This section shows how to search a set of 12 crystals of two elements for a maximum atomic spin moment of 2.148 μB, within 0.070 μB. The maximum atomic spin moment of each candidate is calculated in turn with AM05 in VASP 6.6.1. It should be mentioned that the crystal structures were taken from an earlier relaxation with PBEsol. We start from earlier calculations, which provide the density of states near the Fermi level of each candidate. The following table summarizes them.

```
candidate    structure  DOS within 0.2 eV of the Fermi level (states/eV per atom)
Fe2Pb         P6_3/mmc                                                       1.00
Co7Cu             C2/m                                                       1.11
Mn3Al            Pm-3n                                                       1.43
TiCu         CsCl type                                                       1.86
ThFe2      cubic Laves                                                       1.36
Mn3Ga       Cu3Au type                                                       1.40
Ni7Cu            Fm-3m                                                       1.43
Ni7Au            Fm-3m                                                       1.73
Ni3Ir             Pmm2                                                       1.74
Mn3Ge       Cu3Au type                                                       1.14
Fe3Ni       Cu3Au type                                                       1.43
Fe3Sn         P6_3/mmc                                                       0.68
```

Among crystals of two elements, a higher density of states near the Fermi level has mostly gone together with a smaller maximum atomic spin moment in earlier results. This helps us decide which candidate to try next. The first candidate is Ni7Cu, with a calculated maximum atomic spin moment of 0.592 μB. The result lies below the target. We therefore turn to Fe3Sn, which has a lower density of states near the Fermi level of 0.68 states/eV per atom, and obtain 2.210 μB. Its value matches the target of 2.148 μB within the tolerance, so this crystal is the one we sought.